The biaxial strain in the (100) plane at which the strain normal to the plane of Ti4NiP (P4/mcc) attains 1.81 %, to within 0.20 %, is to be determined. For this purpose, calculations are carried out with PBEsol using VASP 6.6.1. The settings open to calculation are restricted to -1.5, -0.75, +0.75 and +1.5 %.

The first run, at +0.75 %, gives −0.82 %.

The value obtained so far is too low. Since a crystal that is stretched in a plane usually gets thinner across it, the next run is made at −1.5 %, which gives 1.70 %.

With this result the target of 1.81 % is reached within the tolerance, and the search is ended.